Aim: find among 9 crystals of four elements one whose Debye temperature is 567.05 K, within 9.00 K. Candidates are run one by one with LDA in CP2K 2026.2. For each candidate, the mean nearest-neighbour distance from previous calculations is listed below.

```
candidate   structure  mean nearest-neighbour distance (Å)
Cd4Te2SeS          Pm                               2.6107
Al2GaAs2P        P3m1                               2.3931
BPS2O2             C2                               1.6380
AlGaCdTe4         I-4                               2.6406
GaIn2Sb2P       I-4m2                               2.5996
AlGa2SbAs2       P3m1                               2.4646
CdSnTeSe         P4mm                               2.8399
Ga4SbAsP2       P-42m                               2.4085
ZnHgSeS           R3m                               2.3831
```

Previous results suggest that, for crystals of four elements, the Debye temperature is mostly lower where the mean nearest-neighbour distance is larger. Candidates are picked with this in mind. First up is ZnHgSeS, which gives 208.31 K. Below target, hence a candidate with a smaller mean nearest-neighbour distance: BPS2O2, with 1.6380 Å, giving 570.34 K. That is the one. Two runs in all.